This search concerns 12 crystals of space group P3m1, of which one with a maximum zone-centre phonon frequency without LO shift within 10 cm⁻¹ of 682 cm⁻¹ is to be found. Each candidate is evaluated separately in UPET with PET-OMat-S. For each candidate, the bulk modulus has been obtained in earlier calculations. These values are listed here.

```
candidate    bulk modulus (GPa)
Al2AsP                       74
Al3CuAg                      88
Zn2Cd2Te3Se                  39
Al3GaIn2Sb6                  44
Si7Ge5                       72
Si5Ge7                       69
CoNiPCl                      63
Cr2Mo2CN3                   313
Si2Ge                        75
ZnCdTe2                      37
TiNbN                       204
TaNbMo                      202
```

Earlier results for crystals of space group P3m1 show that those with a higher bulk modulus mostly have a higher maximum zone-centre phonon frequency without LO shift. This is used to guide the choice of candidates.

Starting with Al3CuAg, a value of 320 cm⁻¹ was obtained. As the last result is too low, Cr2Mo2CN3, with a higher bulk modulus (313 GPa), was calculated next and gave 685 cm⁻¹. With this result inside the tolerance, the search among the crystals was concluded after two runs.